Task: find the biaxial strain in the (100) plane at which the mean nearest-neighbour distance of AlGa2As2P (I-4m2) reaches 2.378 Å, within 0.002 Å. Calculations with r2SCAN+D3(BJ) in GPAW answer this. Calculations can be set up at -3.6, -2.4, -1.2 and 0 % and at no other settings.

The search begins at 0 %, with a result of 2.410 Å. The current value is too high, and stretching a crystal usually moves its atoms apart. The search therefore moves to −2.4 %. The result there is 2.377 Å. The result lies within the tolerance, and no further runs are needed.